We looked for a crystal among 13 crystals of space group P3m1 that contain carbon whose density is 9.456 g/cm³, within 0.300 g/cm³, calculating one candidate at a time using LDA in GPAW 26.7.0. Below are the candidates with their mean atomic mass, a property known in advance.

```
candidate,mean atomic mass (u)
Si3Ge5Sn3C,68.0
Ti2GeSnC2,51.8
Mo3Si5C8,32.8
Si3SnC4,31.4
Ge2Pb3C,129.8
Si2Ge5C,53.9
ZnSiCS,34.4
HfSi7C8,29.4
Ge5C,62.5
Ta3Si3Ge5C,83.5
GePb3C2,119.7
VWMoC,85.7
WMoSiC,80.0
```

The choice is guided by earlier results for crystals of space group P3m1 that contain carbon. In these, crystals with a higher mean atomic mass mostly also have a higher density.

A first calculation for Ti2GeSnC2 yields a density of 5.419 g/cm³. Since the value is too low, the next candidate should have a higher mean atomic mass. That is GePb3C2, at 119.7 u, and it yields 9.396 g/cm³. This crystal is the one we were looking for, so the search stops here.